## Screening crystals that contain phosphorus for a wanted effective hole mass

Which of these 11 crystals that contain phosphorus reaches an effective hole mass of 0.159 mₑ (within 0.020 mₑ)? We check one candidate after another with PBE calculations in VASP. For each candidate, the minimum direct gap is already known from earlier calculations:

| candidate | minimum direct gap (eV) |
|---|---|
| SrHgPCl (Pmm2) | 0.81 |
| AlInAsP (Pm) | 0.91 |
| Al4Ga3As6P (Cm) | 1.17 |
| Al5GaP6 (P3m1) | 2.11 |
| GaBSbP (R3m) | 1.07 |
| AlP (wurtzite) | 2.35 |
| KSn3P3 (Pnma) | 1.13 |
| Ga3In2AsP4 (Imm2) | 0.64 |
| Ga8As7P (Pm) | 0.30 |
| Ga6As5P (P3m1) | 0.33 |
| Ga2AsP (Pmn2_1) | 0.76 |

Earlier results for crystals that contain phosphorus show that those with a larger minimum direct gap mostly have a larger effective hole mass. We use that to pick the next candidate.

The first candidate is GaBSbP, and its effective hole mass comes out as 0.190 mₑ. The result is above the target, so we move to a smaller minimum direct gap and try AlInAsP, at 0.91 eV. It gives 0.161 mₑ. This crystal meets the target of 0.159 mₑ within the tolerance, and the search ends.